**Finding the strain along [111] under uniaxial stress that gives MnCoRhGe (F-43m) the wanted transverse strain**

We look for the strain along [111] under uniaxial stress that gives MnCoRhGe (F-43m) a transverse strain of 0.6 %, within 0.1 %. Each run is a PBEsol calculation in VASP. You can run the calculation at -2, -1, +1 and +2 %, but at no other setting.

Run 1 is at -1 %. We get 0.3 %.

The value so far is too low. Since a crystal that is stretched in one direction usually shrinks across it, we move to -2 %. It gives 0.6 %.

This is close enough to 0.6 %. We stop after two runs.